Target mean nearest-neighbour distance: a search among crystals that contain tellurium

Among 17 crystals that contain tellurium, we want one whose mean nearest-neighbour distance is 2.64 Å, within 0.02 Å. The mean nearest-neighbour distance is calculated for each candidate in turn, with r2SCAN in VASP. We already have the mean atomic mass for all candidates, as shown in the table.

| candidate | mean atomic mass (u) |
|---|---|
| NaAsTe2 (P4/mbm) | 88.3 |
| Sb3As5Te6 (Pm) | 107.5 |
| BaPdTe (I4_1md) | 123.8 |
| In6Te2SeS12 (I4/m) | 67.0 |
| Zn2BeTeSe2 (P3m1) | 70.9 |
| Cu2HgSiTe4 (I-42m) | 108.3 |
| Ge3Sb2Te3Se2S (Cm) | 94.0 |
| SnTe (R3m) | 123.2 |
| Zn2AlCuTe4 (I-4) | 91.5 |
| Pb4TeSeS2 (Pmmm) | 137.4 |
| Mg2TeS (R3m) | 52.1 |
| Cs2K3CuTeO2 (P-4m2) | 67.4 |
| MgBeHg2Te4 (P3m1) | 118.1 |
| Ge3PbTe4 (Pm) | 116.9 |
| GeSnTe2 (C2/m) | 111.6 |
| TiTe (WC type) | 87.7 |
| LaTe (wurtzite) | 133.3 |

Among crystals that contain tellurium, those with a higher mean atomic mass mostly have a larger mean nearest-neighbour distance as well, judging by earlier results. That shapes which candidate we try.

For the first candidate, Ge3PbTe4, the mean nearest-neighbour distance is 2.85 Å. Since the value is too high, we try Ge3Sb2Te3Se2S, which has a lower mean atomic mass of 94.0 u. Result: 2.63 Å. This is the crystal we were looking for, so the search stops after two runs.